In this protocol the pressure is varied until the lattice parameter c of TaMoP2Cl2 (P-6m2), calculated with PBE+D3(BJ) in GPAW 26.7.0, matches 12.196 Å within 0.020 Å. Within the present set of calculations, the setting can take only the values 0, 1, 2 and 4 GPa, and values in between are not accessible.

At 0 GPa, the starting point of the search, the result is 12.582 Å. As the current result is too high and pressure usually shortens the lattice parameters, the search continues on the side this indicates, with 1 GPa. That run gives 12.453 Å. Since the previous step was in the right direction but too short, we proceed to 4 GPa, where the result is 12.189 Å. The result therefore agrees with the target of 12.196 Å within the tolerance, and no further runs are needed.

The following table gives every run of the procedure in the sequence in which it was performed.

```
pressure (GPa)   c (Å)
0               12.582
1               12.453
4               12.189
```